## Target lattice parameter c of LiGaAsCl (I2_12_12_1): scan over pressure

The question was at which pressure the lattice parameter c of LiGaAsCl (I2_12_12_1) would come to 10.20 Å, with a tolerance of 0.05 Å. Calculations with PET-MAD-S 1.6 in UPET were used to answer it. Calculations were possible only at 0, 1.5, 3 and 6 GPa, so the search was restricted to these settings.

Starting at 0 GPa, the calculation returned 10.41 Å.

The next setting followed from physics: pressure usually shortens the lattice parameters. As the value was too high, we ran 1.5 GPa, which gave 10.18 Å.

With this result inside the tolerance, the search was complete after two runs.